For Si3N4 (I-43d), which share of N replaced by C gives a distance to the site's neighbours of 1.7575 Å within 0.0006 Å? Calculations with SevenNet-0 in SevenNet 0.13.0 answer this. The run grid is fixed at 0, 3.12, 6.25 and 12.5 %. Points between these settings cannot be run.

Start at 0 %. Result: 1.7550 Å. The first run used a setting at the end of the range. Its result was too low. Only settings on one side remain. The next run uses 6.25 %. It gives 1.7667 Å. The results at 0 % and 6.25 % bracket the target. We run at 3.12 %. Result: 1.7579 Å. That meets the target. 3.12 % gives 1.7579 Å. The search took three runs. Interpolated estimate for exactly 1.7575 Å: about 2.69 %.